### Finding the pressure at which WMoTe2Se2 (P3m1) reaches a target band gap

The aim of this part is to find the pressure at which the band gap of WMoTe2Se2 (P3m1) reaches 0.52 eV, to within 0.01 eV, using PBE+D3(BJ) calculations in GPAW 26.7.0. Only the settings 0, 1.5, 3 and 4.5 GPa were available for the runs.

At 0 GPa, the first calculation gives 0.61 eV.

Run one used an end setting and came out too high. That leaves settings on one side only. Next is 1.5 GPa, which gives 0.53 eV.

That is within the tolerance, so this run concluded the search.